Which of 10 crystals of space group P3m1 has a density of states near the Fermi level of 0.77 states/eV per atom, within 0.02 states/eV per atom? We calculate the density of states near the Fermi level with r2SCAN in VASP, one candidate at a time. The atomic positions and cell shapes had already been relaxed with r2SCAN+rVV10, not with the method used for these calculations. The table gives the known mean atomic mass of every candidate.

| candidate | mean atomic mass (u) |
|---|---|
| PtWSe4 | 115.80 |
| Re2Te2SeS | 123.11 |
| AlGa2SbN2 | 52.70 |
| Si3Ge2PbC2 | 57.59 |
| Ge5SnC2 | 63.24 |
| ReSnTe4 | 135.89 |
| Ga4SbN3 | 55.33 |
| HfSi3Ge2C2 | 54.00 |
| Ge5PbC2 | 74.30 |
| SiGe5C2 | 51.91 |

The choice is guided by earlier results for crystals of space group P3m1, in which a higher mean atomic mass mostly goes with a higher density of states near the Fermi level.

1. We start with Ge5SnC2, which gives 0.34 states/eV per atom.
2. The result is too low. Going to a higher mean atomic mass leads us to PtWSe4 (mean atomic mass 115.80 u), with a result of 0.18 states/eV per atom.
3. This goes against the rule: PtWSe4 is further from the target, not closer. The mean atomic mass evidently does not decide everything, and the search goes on. Because the last result is too low, the next choice is ReSnTe4, a crystal with a higher mean atomic mass (135.89 u). It gives 0.77 states/eV per atom.

This matches the target of 0.77 states/eV per atom within the tolerance, so this crystal is the one we were looking for, found after three runs.